### On the biaxial strain in the (001) plane needed for a given density in MgS (rock salt)

The question here is the biaxial strain in the (001) plane at which MgS (rock salt) attains a density of 2.66 g/cm³, within 0.01 g/cm³, and it is answered by calculations with PET-OMAD-S in UPET. Runs could be performed at -2, -1, 0, +1 and +2 % and at no other settings.

To begin with, a run at 0 % gives 2.70 g/cm³. Here the value was too high, and stretching a crystal usually lowers its density. The next setting chosen on that basis was +1 %, giving 2.66 g/cm³. That result is within the tolerance, and no further runs were needed.